At which share of Ge replaced by Si does the density of Ge3Sn (P3m1) reach 4.75 g/cm³, within 0.09 g/cm³? Calculations with GFN1-xTB in tblite answer this. The possible settings are 0, 33.3, 55.6 and 100 %, and no others.

Starting at 100 %, we obtain 3.49 g/cm³. With the first run at an extreme setting and its value too low, the search can only continue to one side. 55.6 % gives 4.31 g/cm³. A straight line through the last two runs reaches the target near 32 %. The nearest available setting, 33.3 %, gives 4.73 g/cm³. That is within tolerance, so no further run is needed. The search took three runs.